# Finding the pressure that gives CeCu2Si2 (I4/mmm) a chosen volume per atom

At which pressure does the volume per atom of CeCu2Si2 (I4/mmm) reach 15.36 Å³, within 0.06 Å³? Calculations with PBEsol in VASP answer this. Runs are possible only at 0, 4, 8 and 12 GPa.

The search starts at 0 GPa. The result is 15.79 Å³. So far the value is too high. It is known that pressure lowers the volume per atom. This points to 8 GPa as the next setting. The result is 14.95 Å³. By a straight line through the last two results, the target lies at about 4.1 GPa. The nearest setting available is 4 GPa. There the result is 15.34 Å³. This is within the tolerance. The search ends.

All runs are listed below in the order they were made.

| pressure (GPa) | volume per atom (Å³) |
|---|---|
| 0 | 15.79 |
| 8 | 14.95 |
| 4 | 15.34 |